Screening crystals that contain silicon for a target density

To find a crystal among 11 crystals that contain silicon with a density of 6.287 g/cm³ (within 0.200 g/cm³), candidates were calculated one after another at the SevenNet-0 level using SevenNet. Each candidate's mean atomic mass, known in advance, is listed below.

| candidate | mean atomic mass (u) |
|---|---|
| HfSi5C6 (P3m1) | 32.58 |
| Pd6Si2Ge (P-62c) | 85.26 |
| CeCu2Si2 (I4/mmm) | 64.68 |
| Hf4Ni4Si3Pb (P-43m) | 103.35 |
| Pd3PtSi8 (Pm-3m) | 61.59 |
| ZrTiSi2O8 (I-4m2) | 26.94 |
| SiC (rock salt) | 20.05 |
| Si6Ge3C (Cm) | 39.84 |
| Si7C (P-4m2) | 26.08 |
| Si2SnO6 (C2) | 30.10 |
| ZnSiP2 (I-42d) | 38.85 |

For crystals that contain silicon, earlier results indicate that the density is mostly higher where the mean atomic mass is higher. We use this to guide the choice.

For the first candidate, Si7C, the calculation gives 2.513 g/cm³.

With the result below the target, we turned to Pd3PtSi8, whose mean atomic mass of 61.59 u is higher, and found 6.187 g/cm³.

As this value agrees with 6.287 g/cm³ within the tolerance, this is the crystal sought, and the search ends here.